Finding the pressure that gives W3MoO12 (Cm) a chosen density

The aim here is a density of 6.54 g/cm³ for W3MoO12 (Cm), to within 0.02 g/cm³, by adjusting the pressure. Each trial is a calculation with PBEsol in VASP. It helps to keep in mind that the calculations cover just 0, 2.5, 5, 7.5 and 10 GPa, and nothing beyond these settings.

The search opens at 0 GPa, with a result of 6.24 g/cm³. With the current result too low, physics offers a clear hint: pressure raises the density. Following that hint, the search moves to 2.5 GPa, which gives 6.33 g/cm³. Following a straight line through the latest two runs leads to roughly 8.3 GPa. At 7.5 GPa, the closest setting, the value is 6.49 g/cm³. If the result changed in a straight line, the target would lie at about 9.1 GPa. The run at 10 GPa, the nearest available setting, gives 6.57 g/cm³. Two adjacent settings, 7.5 GPa and 10 GPa, produce results on opposite sides of 6.54 g/cm³, but both are too far from it to count. The search therefore finds no suitable setting. The closest result belongs to 10 GPa, at 6.57 g/cm³, and linear interpolation between the two puts the target near 9.1 GPa.